To see at which biaxial strain in the (0001) plane SiPbC2 (R3m) attains a mean nearest-neighbour distance of 1.967 Å, within 0.001 Å, we run a sequence of calculations with PBE in VASP. It is worth stating the constraint explicitly: the only settings available for runs are -3, -2, -1 and 0 %.

The first calculation is done at 0 %. It gives 1.983 Å. The value so far is too high. Since stretching a crystal usually moves its atoms apart, the next setting should lie on the side this indicates, and so we take -1 %, which gives 1.975 Å. Treating the last two runs as lying on a straight line, the target falls at about -2.0 %. At -2 %, the nearest available setting, we find 1.967 Å. This is within the tolerance, and the search is complete after three runs.